10 crystals that contain tellurium are candidates. Target heat capacity at 300 K: 24.08 J/(K·mol of atoms), within 0.05 J/(K·mol of atoms). Each is calculated in turn with PET-OMAD-S in UPET. The table gives the volume per atom of each candidate, taken from earlier calculations.

| candidate | structure | volume per atom (Å³) |
|---|---|---|
| K2Li2TeS | Imma | 25.326 |
| BaSr3Te4 | Pm-3m | 37.623 |
| KLiTe | P4/nmm | 29.021 |
| ZnGaInTe4 | I-4 | 31.023 |
| Ca2TeSe | P4/mmm | 28.349 |
| LiGa2AgTe4 | I-4 | 29.557 |
| SnTe | R3m | 30.963 |
| YTlTe2 | R-3m | 32.892 |
| ZnCd2HgTe4 | P-4m2 | 32.710 |
| Be4Te3S | P-43m | 19.968 |

Among crystals that contain tellurium, a larger volume per atom has mostly gone with a higher heat capacity at 300 K in earlier results. The choice follows this.

Ca2TeSe first: 24.38 J/(K·mol of atoms). To bring the result down, K2Li2TeS was tried, having a smaller volume per atom of 25.326 Å³. It gives 24.08 J/(K·mol of atoms). This is the crystal sought, found after two runs.